# Finding the pressure that gives Cs2O (R-3m) a wanted lattice parameter c

Using r2SCAN in VASP 6.6.1, the lattice parameter c of Cs2O (R-3m) is calculated at several values of the pressure until it comes to 18.28 Å, within 0.07 Å. Only the following settings can be run: 0, 2, 4 and 6 GPa.

At 4 GPa the result is 18.41 Å. Current value: too high. Because pressure usually shortens the lattice parameters, the search moves toward 6 GPa. Result: 18.24 Å.

Since this lies within the tolerance, the setting is accepted and the search ends. An interpolation of the runs gives about 5.53 GPa for exactly 18.28 Å.